The aim is to find the pressure at which Ni2SeO (P4/mmm) has a lattice parameter c of 4.5205 Å, within 0.0030 Å. The runs use PBEsol in VASP 6.6.1. Runs can be made at 0, 2.5, 5 and 7.5 GPa only.

The search starts at 7.5 GPa. This gives 4.4831 Å. So far the value was too low. The search moved to 5 GPa because pressure usually shortens the lattice parameters. This run gave 4.5009 Å. The last two runs define a straight line. It meets the target at about 2.2 GPa. The next run is at 2.5 GPa, the nearest setting. The result is 4.5200 Å. This is within the tolerance, and the search ended.